Using Quantum ESPRESSO 7.5 at the PBEsol level, we searched for the strain along [0001] under uniaxial stress giving AlBSbP (P3m1) a mean nearest-neighbour distance of 2.1628 Å, within 0.0006 Å. The settings open to us are limited to 0, +0.8, +1.6 and +2.4 %.

We started at +0.8 %, which gives 2.1581 Å. At this stage the value is too low. Given that stretching a crystal usually moves its atoms apart, the next setting is +1.6 %, at 2.1624 Å. That falls within the tolerance, which ends the search after two runs.